The question is at which biaxial strain in the (0001) plane the mean nearest-neighbour distance of Al2SeS (P-6m2) reaches 2.407 Å, within 0.001 Å. I answered it with calculations using PBE+D3(BJ) in VASP. Runs were only possible at 0, +0.8, +1.6 and +2.4 %, so the answer is limited to those points.

The first run, at 0 %, gives 2.382 Å. So far the result is too low, and stretching a crystal usually moves its atoms apart. That points to +1.6 %, and running it gave 2.398 Å. A straight line through the last two runs reaches the target at about +2.50 %. The nearest available setting is +2.4 %, which gives 2.407 Å. Close enough: the result is within tolerance, and three runs were needed in total.